Search among films with (100) faces for a chosen ionisation energy

Among 11 films with (100) faces, which has an ionisation energy of 7.56 eV, within 0.20 eV? To find out, we calculated the ionisation energy of one candidate at a time with PBE in SIESTA. Before these calculations, the structures were relaxed with a different method, r2SCAN. Earlier calculations give the band gap of every candidate. These values are collected in the table below.

| candidate | crystal structure | film | band gap (eV) |
|---|---|---|---|
| ZnHg2TeS2(100) | Imm2 | 6.4 Å | 1.6 |
| In3AsP2(100) | Imm2 | 4.2 Å | 1.8 |
| HfTiO4(100) | Pmma | 5.8 Å | 2.3 |
| Cs2S3(100) | Cmc2_1 | 15.1 Å | 1.5 |
| CuSbS2(100) | Pnma | 9.0 Å | 0.3 |
| LaScAl2O6(100) | Imm2 | 8.0 Å | 3.1 |
| MgSb2O6(100) | P4_2/mnm | 4.7 Å | 1.9 |
| Rb2SiI5Br(100) | I4mm | 15.8 Å | 0.4 |
| BaTeS2(100) | P-42_1m | 3.6 Å | 0.9 |
| LaTaSiGeO8(100) | I-4m2 | 10.4 Å | 2.5 |
| KHF2(100) | I4/mcm | 5.5 Å | 7.5 |

Among films with (100) faces, a larger band gap mostly goes with a higher ionisation energy, according to earlier results. This guides which candidate to try next. For the first candidate, BaTeS2(100), the calculation yields an ionisation energy of 4.18 eV. This is below the target, so we turned to KHF2(100), whose band gap of 7.5 eV is larger. Its result is 8.26 eV. This is too high, so the next candidate should have a smaller band gap. We chose LaScAl2O6(100), with a band gap of 3.1 eV, which gives 6.07 eV. We ended the search at this point. Both the values obtained so far and the rule used to pick candidates indicate that the wanted crystal should have a band gap between 3.1 eV and 7.5 eV. No candidate left untried lies in this window. The nearest value came from KHF2(100) (8.26 eV).